The aim is to find the strain along [100] under uniaxial stress at which BiO2 (C2/c) has a maximum zone-centre phonon frequency without LO shift of 641.87 cm⁻¹, within 0.90 cm⁻¹. Method: PET-OMat-S in UPET. Runs are possible only at the following settings: -2.4, -1.6, -0.8 and 0 %.

First run: 0 %, result 623.81 cm⁻¹.
Starting at the extreme setting left a value that is too low. Every remaining setting lies on one side. The next run uses -0.8 % and gives 630.19 cm⁻¹.
A straight line through the two latest runs points to about -2.26 %. The run at -2.4 %, closest to it, gives 641.67 cm⁻¹.
At -2.4 % the result is 641.67 cm⁻¹, which meets the target of 641.87 cm⁻¹ after three runs.